## Tuning the mean nearest-neighbour distance of Ga2SeS (P-6m2) through the pressure

The aim of this part of the work was to locate the pressure for which the mean nearest-neighbour distance of Ga2SeS (P-6m2) equals 2.381 Å within a tolerance of 0.002 Å. The calculations were carried out with SevenNet-0+D3(BJ) in SevenNet. Since runs are possible only at 0, 1, 2 and 3 GPa, the answer is restricted to these values.

The search started from 0 GPa, which gives a value of 2.404 Å. It is known that pressure usually brings the atoms closer together. As the current result was too high, this pointed to 1 GPa as the next setting, and the run there gave 2.392 Å. Drawing a straight line through the last two points suggests that the target is reached at roughly 1.9 GPa. At the nearest available setting, 2 GPa, the calculation yields 2.381 Å. This value lies within the tolerance, so the search was complete after three runs.